Finding a target mean nearest-neighbour distance among crystals of space group P6/mmm

The search covers 10 crystals of space group P6/mmm. Target: a mean nearest-neighbour distance of 1.9447 Å, within 0.0100 Å. Each run is one LDA calculation in SIESTA for one candidate.

Known in advance: the mean atomic mass of each candidate. Here it is:

```
candidate  mean atomic mass (u)
SrGa2Ag3                  91.78
Mg2Bi                     85.86
KAu5                     170.66
CoSn                      88.82
YPt5                     177.38
YRu3Si2                   74.71
NaAu5                    167.97
CuSn                      91.13
AlB2                      16.20
RbAu5                    178.39
```

Earlier results for crystals of space group P6/mmm show that a higher mean atomic mass mostly goes with a larger mean nearest-neighbour distance. This guides the choice.

The search begins with Mg2Bi, which gives 3.0668 Å. This is too high. So the next crystal should have a lower mean atomic mass. We take AlB2, with mean atomic mass 16.20 u. It gives 1.9395 Å. So the search ends with this crystal, close enough to 1.9447 Å.